Identifying a candidate with the required volume per atom among crystals of space group I-4

Among 8 crystals of space group I-4, one is sought whose volume per atom equals 32.97 Å³ to within 0.40 Å³. Calculations with PBE+D3(BJ) in SIESTA are made for a single candidate at a time.

Each candidate's mean atomic mass is known beforehand and is given in the table below.

\begin{tabular}{lr}
\hline
candidate & mean atomic mass (u) \\
\hline
AlAgSi2N4 & 30.88 \\
SrLa4HgSe8 & 105.40 \\
Al2CdTe4 & 96.68 \\
MgZnCdHgTe4 & 114.14 \\
In2CdTe4 & 121.78 \\
In4Sb2AsP & 101.09 \\
Ga2CdTe4 & 108.89 \\
Cu2ZnSnSe4 & 78.38 \\
\hline
\end{tabular}

Earlier results for crystals of space group I-4 show that those with a higher mean atomic mass mostly have a larger volume per atom, and this guides the choice of candidates. Starting with Ga2CdTe4 gives a volume per atom of 32.16 Å³. The value falls short of the target, so the next candidate should have a higher mean atomic mass. MgZnCdHgTe4, at 114.14 u, gives 33.02 Å³. That matches the target of 32.97 Å³ to within tolerance, so this crystal is the one sought, found after two runs.